### Finding a target Young's modulus among crystals of space group Immm

Which of 16 crystals of space group Immm has a Young's modulus of 263.4 GPa, within 10.0 GPa? To find out, the Young's modulus is calculated with PET-MAD-S 1.6 in UPET 0.3.1 for one candidate at a time.

The following table gives the volume per atom for each candidate. All values come from earlier calculations.

| candidate | volume per atom (Å³) |
|---|---|
| Cd7Se5S2 | 22.132 |
| VPt2 | 14.420 |
| Sc2InN3 | 11.768 |
| La3Au4Sn4 | 25.153 |
| Ga2InN3 | 10.490 |
| Na9SbP2 | 22.393 |
| Sn3Se2S | 26.529 |
| Y2AlN3 | 12.734 |
| Ti2NbN3 | 9.927 |
| MgTiB4 | 8.956 |
| Sc2GaN3 | 10.756 |
| Cd5Se4S | 22.366 |
| Sc2AlN3 | 10.347 |
| Ta2NbC3 | 11.164 |
| TaV2C3 | 9.725 |
| Li4AgBr2Cl3 | 19.453 |

To guide the choice, we rely on earlier results for crystals of space group Immm: in these, a larger volume per atom is mostly found together with a lower Young's modulus. We begin with Sc2AlN3, whose Young's modulus comes out at 399.6 GPa. We are above the target, so a crystal with a larger volume per atom comes next. For VPt2, with 14.420 Å³, the value is 261.1 GPa. Since the result falls within the tolerance, the search ends with this crystal.